The aim is to find which of 13 crystals that contain silicon has a volume per atom of 13.1 Å³, within 0.3 Å³. The volume per atom is calculated for one candidate at a time, with PBE in VASP 6.6.1.

The candidates and their known mean atomic masses are listed below.

\begin{tabular}{lrr}
\hline
candidate & structure & mean atomic mass (u) \\
\hline
Si2P & P6\_3/mmc & 29 \\
CrSiS & P3m1 & 37 \\
Zr4Si3 & I-43m & 64 \\
Si3N4 & P1 & 20 \\
TaSi2 & Amm2 & 79 \\
SiGe3 & Cmmm & 61 \\
Si2C & antifluorite & 23 \\
TbW2Si3 & P4/mmm & 102 \\
CdSi3 & P4/mmm & 49 \\
Ni2Si & P6\_3/mmc & 48 \\
PdIrSi4 & Cmmm & 68 \\
TaSi3 & Pm-3n & 66 \\
Nb2SiB2 & P6/mmm & 47 \\
\hline
\end{tabular}

The choice of candidates rests on earlier results for crystals that contain silicon. In these, the volume per atom is mostly larger where the mean atomic mass is higher.

The first calculation is for TbW2Si3. It yields a volume per atom of 18.3 Å³. Since the result is too high, SiGe3 is chosen next for its lower mean atomic mass of 61 u. It yields 18.5 Å³. The result for SiGe3 runs against the expected trend. Thus the mean atomic mass is not the only factor. Since the result lies above the target, a crystal with a lower mean atomic mass is taken next: Si3N4, at 20 u, which gives 10.7 Å³. A result that is too low calls for a higher mean atomic mass. The candidate CrSiS has 37 u. It yields 13.3 Å³. This crystal is therefore the one that was sought.